Question: which of the 8 crystals that contain antimony has a density of 6.20 g/cm³, within 0.10 g/cm³? I calculate the density with PBE in GPAW 26.7.0, one candidate at a time.

For all candidates the mean atomic mass is known beforehand, as listed here:

| candidate | mean atomic mass (u) |
|---|---|
| InBSb2 (R3m) | 92 |
| InCd2SbS4Br2 (Cm) | 75 |
| Cd3WPb3Sb2O14 (P321) | 70 |
| RbK2SbCl6 (Fm-3m) | 50 |
| Ga2BiSb (I-42d) | 118 |
| BaZrSb6 (C2/m) | 120 |
| In4SbAsP2 (P-42m) | 90 |
| Na3Sb (Pmm2) | 48 |

For crystals that contain antimony, earlier results suggest that the density is mostly higher where the mean atomic mass is higher. I pick candidates on that basis.

Run 1 is RbK2SbCl6, giving 2.19 g/cm³. Since the value is too low, I pick Ga2BiSb, whose mean atomic mass is higher at 118 u. Result: 6.18 g/cm³. This is the crystal sought. Search finished after two runs.